### Tuning the minimum direct gap of ZnGeO3 (R3c) through the biaxial strain in the (10-10) plane

The task was to set the biaxial strain in the (10-10) plane so that ZnGeO3 (R3c) had a minimum direct gap of 1.18 eV, within 0.03 eV. Calculations with PBE in VASP 6.6.1 answered it. Runs were possible only at -2, -1, 0, +1 and +2 %.

The search began at 0 %, which gave 1.32 eV. The value lay above the target. One run could not tell us which way to move. At -2 %, we got 1.55 eV.

A linear estimate put the target at about +1.2 %. The next run used +1 %, the nearest setting. Result: 1.16 eV. This was within the tolerance. The search stopped.